### Finding the biaxial strain in the (001) plane at which FeNi2Ge (P4/mmm) has the desired maximum atomic spin moment

For FeNi2Ge (P4/mmm), the biaxial strain in the (001) plane is sought at which the maximum atomic spin moment equals 2.81 μB to within 0.01 μB. The calculations use r2SCAN in the unnamed plane-wave code. Runs can be carried out at the following settings only: -2, -1, 0, +1 and +2 %.

Starting at 0 %, the result is 2.75 μB.

The result falls short of the target. To find which way to go, a further run is made at +1 %, which gives 2.81 μB. The target is 2.81 μB, and this result falls within the tolerance. The search ends after two runs.